### The shear strain between [110] and [001] at which C (diamond) reaches a target minimum direct gap

We search for the shear strain between [110] and [001] that sets the minimum direct gap of C (diamond) to 4.70 eV within 0.05 eV. Each run uses PBE+D4 in VASP. All structures had been relaxed with PBEsol before these calculations. Calculations are available only at 0, +1.8, +3.6 and +5.4 %.

We start at 0 %. This gives 5.62 eV.
The opening run, at an extreme setting, returns too high a value. This leaves settings on one side only. With +1.8 %, the result is 5.33 eV.
A linear estimate places the target near +5.7 %. The closest available setting is +5.4 %. The run gives 4.70 eV.
The target, 4.70 eV, is thus met within the tolerance. In total the search took three runs.